### Pressure required for a target density in NbRuO4 (Cmmm)

This search finds the pressure for which NbRuO4 (Cmmm) reaches a density of 6.564 g/cm³, with a tolerance of 0.020 g/cm³. Runs use PET-OMat-S in UPET. Permitted settings for the runs are 0, 5, 10 and 15 GPa. Intermediate values are not available.

A first calculation at 5 GPa yields 6.321 g/cm³. The current value is too low, and pressure raises the density. The search therefore moves to 15 GPa. The result there is 6.567 g/cm³. The target is met within the tolerance, which ends the search.